## The band gap across crystals that contain germanium and the search for a desired value

There are 9 crystals that contain germanium to choose from, and the aim is a band gap of 0.288 eV, within 0.020 eV. Each candidate's band gap is computed separately at the PBEsol level in PySCF. Structural relaxation had been carried out in advance with PBE.

The table below gives the mean atomic mass of each candidate, which is known in advance.

| candidate | structure | mean atomic mass (u) |
|---|---|---|
| Si9Ge | I-4 | 33 |
| SiGe | P3m1 | 50 |
| Si9Ge5 | C2 | 44 |
| W2MoSi5Ge | P1 | 75 |
| Si2Ge3Sn7 | P3m1 | 92 |
| Si3Ge5 | P3m1 | 56 |
| SiGe3Pb2 | P3m1 | 110 |
| Si2Ge | I-4m2 | 43 |
| LuGaGe | P-6m2 | 106 |

The choice is guided by earlier results for crystals that contain germanium, in which the band gap is mostly smaller where the mean atomic mass is higher.

The first candidate is LuGaGe, whose band gap comes out at 0.000 eV. The value lies below the target, and W2MoSi5Ge, whose mean atomic mass of 75 u is lower, is tried next. The result is 0.000 eV. To raise the result, a candidate with a lower mean atomic mass is needed, and Si2Ge (43 u) is calculated next, giving 0.442 eV. A straight line through the last two results puts the target at a mean atomic mass of about 54 u. Of the remaining candidates, Si3Ge5 comes nearest (56 u), and it gives 0.284 eV. Si3Ge5 meets the target with 0.284 eV, after four runs.